Candidates are calculated one after another until one has a Debye temperature of 437 K, within 10 K. The pool holds 9 crystals that contain carbon. The method is PBEsol in VASP. The table below lists one value per candidate. That value is the volume per atom, taken from earlier calculations.

```
candidate  structure  volume per atom (Å³)
BAsC2           Pmm2                 9.173
WSiC2         P6_3mc                11.554
ZrCO4       I4_1/amd                 9.339
GePbC2         P-4m2                14.742
TiNbCN        P4/mmm                10.231
Hf3NbC4        Pm-3m                11.866
HfV3C4         Pm-3m                 9.683
HfTa3C4       P4/mmm                11.231
Ga4C3           R-3m                12.252
```

The choice of candidate follows a rule for crystals that contain carbon. In earlier results, a larger volume per atom mostly came with a lower Debye temperature.

The search starts with HfTa3C4. The result is 578 K. The value is too high. The search moves to a larger volume per atom. For Hf3NbC4, with 11.866 Å³, the result is 602 K. The result for Hf3NbC4 moved away from the target. This runs against the rule of thumb. So the volume per atom is not all that counts. The search goes on. With the result above the target, we chose GePbC2, which had a larger volume per atom at 14.742 Å³, and got 443 K. This crystal is the one that was looked for.